**Tuning the mean nearest-neighbour distance of V3GeTe5Se (Fmm2) by shear strain between [010] and [001]**

We run UPET with PET-MAD-S 1.6 at several values of the shear strain between [010] and [001] until the mean nearest-neighbour distance of V3GeTe5Se (Fmm2) lies within 0.0010 Å of 2.6939 Å. We restrict the calculations to the settings 0, +1.5, +3 and +4.5 %, since the setup admits no others.

We begin with a run at +1.5 %. It gives 2.7082 Å.

Too high. A single run gives no direction, so we add a run at +4.5 %, which yields 2.6934 Å. This lies within the tolerance, and the search ends after two runs.